Searching crystals of space group Cmmm for a target formation energy

This record asks which of 8 crystals of space group Cmmm has a formation energy of -2.9655 eV/atom, to within 0.1000 eV/atom. The formation energy is calculated for one candidate at a time with WC in SIESTA. Previous calculations supply the volume per atom of each candidate, shown in the table that follows.

```
candidate   volume per atom (Å³)
NbW3                       16.23
Pb4TeSe3                   30.25
Hf3VO8                     11.73
TaNbAl6                    15.68
Nb3Ag                      17.43
La3Sc2TiO9                 12.83
AgW3                       16.11
SrZr2SnO6                  13.75
```

Earlier work on crystals of space group Cmmm suggests that their volumes per atom and formation energies mostly rise together, a larger volume per atom going with a higher formation energy. That guided the selection here.

The first candidate is NbW3, with a formation energy of -0.0510 eV/atom. As the result exceeds the target, the next candidate has a smaller volume per atom. La3Sc2TiO9 (12.83 Å³) yields -3.4817 eV/atom. Draw a straight line through the last two results. It reaches the target near a volume per atom of 13.34 Å³. The closest remaining candidate is SrZr2SnO6 (13.75 Å³), and it gives -3.0976 eV/atom. As the result falls short of the target, the next candidate has a larger volume per atom. TaNbAl6 (15.68 Å³) yields -0.3706 eV/atom. The search ended without a match. On the results gathered and the rule that guided the search, the wanted crystal should have a volume per atom between 13.75 Å³ and 15.68 Å³, but none of the untried candidates falls in that range. The closest result was that of SrZr2SnO6, at -3.0976 eV/atom.